The task: find, among 10 crystals that contain fluorine, a crystal whose minimum direct gap is 3.705 eV, within 0.100 eV. Each candidate gets its own PBE calculation in VASP. The calculations start from crystal structures that LDA has already relaxed. The table lists the mean atomic mass of each candidate, which we already know.

| candidate | structure | mean atomic mass (u) |
|---|---|---|
| RbGaF4 | I-4m2 | 39 |
| LiF | rock salt | 13 |
| Cs2Tl2Br3F3 | R3m | 97 |
| Ba2GaInO4F2 | I4/mmm | 56 |
| Cs2Ga2Br3F3 | R3m | 70 |
| CaHfO2F2 | R3m | 48 |
| Ba2ScGaO4F2 | I4/mmm | 49 |
| Cs2In2Br3F3 | R3m | 79 |
| Cs2Al2Br3F3 | R3m | 62 |
| MgZnF4 | Cmmm | 28 |

Earlier results for crystals that contain fluorine show that those with a higher mean atomic mass mostly have a smaller minimum direct gap. We use this to guide the choice.

The first candidate is MgZnF4. It gives 5.138 eV.

The value is too high. Next comes RbGaF4, whose mean atomic mass of 39 u is higher, and it gives 5.319 eV.

The result for RbGaF4 moves away from the target, against the rule of thumb, so the mean atomic mass does not decide everything. Since the value lies above the target, we move to a higher mean atomic mass and take Ba2GaInO4F2, at 56 u. It yields 1.580 eV.

We fit a straight line to the last two results and read off a mean atomic mass of about 46 u. Next is CaHfO2F2, whose mean atomic mass of 48 u is closest. It gives 5.665 eV.

A linear estimate from the last two results points to a mean atomic mass of about 52 u. We take Ba2ScGaO4F2, at 49 u the closest remaining candidate, and obtain 3.688 eV.

This is the crystal we are looking for, so the search stops here.